To find the strain along [010] under uniaxial stress at which the minimum direct gap of TaAlO4 (C2/m) is 4.260 eV, within 0.009 eV, I ran a series of calculations with PBE in VASP 6.6.1. The settings open to us are 0, +1.5, +3 and +4.5 %, and no other values can be run.

At +1.5 %, the first calculation came out at 4.325 eV. Since the result was too high and one point alone gives no direction, I added a run at 0 %, which came out at 4.383 eV. From a linear estimate based on the last two runs, the target should lie near +3.2 %, so I went to the nearest available setting, +3 %, and got 4.265 eV. Since this lies within the tolerance, the search was complete after three runs.